Which of 9 crystals of space group I-4m2 reaches a maximum zone-centre phonon frequency without LO shift of 828 cm⁻¹? A deviation of up to 10 cm⁻¹ is accepted. The candidates are calculated one after the other, using MACE-MPA-0 in MACE. The volume per atom of each candidate is known from earlier calculations. The values are listed below.

```json
[
  {"candidate": "Sc3Ta2N3O4", "volume per atom (Å³)": 12.49},
  {"candidate": "GeSb2S4", "volume per atom (Å³)": 23.43},
  {"candidate": "SrNiWAs2", "volume per atom (Å³)": 20.35},
  {"candidate": "Ge3SnPb2", "volume per atom (Å³)": 30.94},
  {"candidate": "Si2Ge3Sn", "volume per atom (Å³)": 23.87},
  {"candidate": "GaIn2As2P", "volume per atom (Å³)": 26.71},
  {"candidate": "InGeSbS4", "volume per atom (Å³)": 22.87},
  {"candidate": "Pb4TeSeS2", "volume per atom (Å³)": 30.24},
  {"candidate": "ZrNiPtSi2", "volume per atom (Å³)": 14.82}
]
```

For crystals of space group I-4m2, earlier results link the volume per atom to the maximum zone-centre phonon frequency without LO shift. A larger volume per atom mostly means a lower maximum zone-centre phonon frequency without LO shift. Candidates are chosen accordingly. First, GeSb2S4 is tried. Its maximum zone-centre phonon frequency without LO shift is 225 cm⁻¹. The value lies below the target. So the next candidate should have a smaller volume per atom. Sc3Ta2N3O4 is chosen, at 12.49 Å³. Its result is 824 cm⁻¹. Its value meets the target of 828 cm⁻¹ within the tolerance. The search stops with this crystal.